At what share of As replaced by P does the density of ScAs (rock salt) come to 4.998 g/cm³, within 0.070 g/cm³? I answered this with LDA calculations in CP2K. For this part of the report, the only settings that could be modelled were 0, 25, 50, 75 and 100 %.

The first run, at 25 %, gives 4.796 g/cm³.

The value is below the target, but with only one result the direction is unclear, so I tried 75 % next, which gives 4.001 g/cm³.

The change was in the wrong direction, so the next setting was 0 %, on the other side. The result is 5.168 g/cm³.

The search found no setting within the tolerance. The results for 0 % and 25 %, which are neighbours, lie on either side of the target of 4.998 g/cm³. Of these, 0 % is closer, with 5.168 g/cm³. By linear interpolation, the target would be reached at about 11 %.